The aim is a density of 2.6 g/cm³, within 0.1 g/cm³, among 10 crystals of space group P4/mmm that contain fluorine. Each candidate gets its own PBEsol calculation in VASP 6.6.1. For guidance, the table gives the known mean atomic mass of every candidate.

```
candidate,mean atomic mass (u)
Rb2BrF,67.5
InHF2,38.5
KNaF2,25.0
CsRbMg2F6,38.1
NbO2F,36.0
RbNaMgF4,29.8
Cs2CuSbF6,56.5
RbMg2TlF6,45.2
NaNb4O5F,44.9
K2PdF4,37.2
```

Guiding the choice: in earlier results for crystals of space group P4/mmm that contain fluorine, those with a higher mean atomic mass mostly had a higher density. A first calculation on RbNaMgF4 returns 2.9 g/cm³. Too high. Next is KNaF2, which has a lower mean atomic mass (25.0 u), giving 2.6 g/cm³. That matches the target within tolerance, and the search ends with this crystal.